Which of the crystals that contain phosphorus reaches the wanted Debye temperature?

This report follows a search among 11 crystals that contain phosphorus. The target is a Debye temperature of 468.5 K within 9.0 K, and we calculate each candidate with PET-OMat-S in UPET. Earlier calculations give the volume per atom for each candidate, as the table lists.

```
candidate       structure  volume per atom (Å³)
K2PbP3               R-3m                24.479
In2CdSnAs2P2         Fmm2                27.936
AlGeP                P3m1                21.855
Al3Ga2In3As2P6         P1                23.497
Al6AsP5                Cm                21.292
Sr4In2PN             Amm2                30.653
AlGa5As5P              Pm                23.252
Al2GaIn2P5             Cm                22.904
Li4Zn4AsP3          P-43m                16.280
TaNbP2                 C2                16.044
Al5GaAs3P3           Pmm2                22.170
```

Among crystals that contain phosphorus, a larger volume per atom mostly goes with a lower Debye temperature, according to earlier results. The search uses this to pick candidates.

We start with AlGa5As5P, which gives 339.8 K.

To bring the value up, we take TaNbP2, a crystal with a smaller volume per atom of 16.044 Å³. The result is 470.6 K.

This is the crystal in question, and the search ends after two runs.